Finding the thickness of a film with (110) faces that gives HgTe (zinc blende) the desired minimum direct gap

The aim here is to find the thickness of a film with (110) faces at which the minimum direct gap of HgTe (zinc blende) reaches 1.9 eV within 0.1 eV, using HSEsol calculations in VASP. Before these calculations, all structures were relaxed with PBE. Runs are available at 4.7, 7.1, 9.4 and 11.8 Å and at no other settings, which means the setting in question can only be one of these.

The search begins at 9.4 Å, where the result is 1.1 eV. This is too low, and since one run alone does not show which way to go, a second run is made at 11.8 Å, giving 0.9 eV.

The previous step moved away from the target, so the calculation is repeated at 7.1 Å, on the other side, giving 1.3 eV. Since the step was in the right direction yet too small, the next setting, 4.7 Å, lies further on. It gives 1.9 eV. The result is within the tolerance of the target, which concludes the search.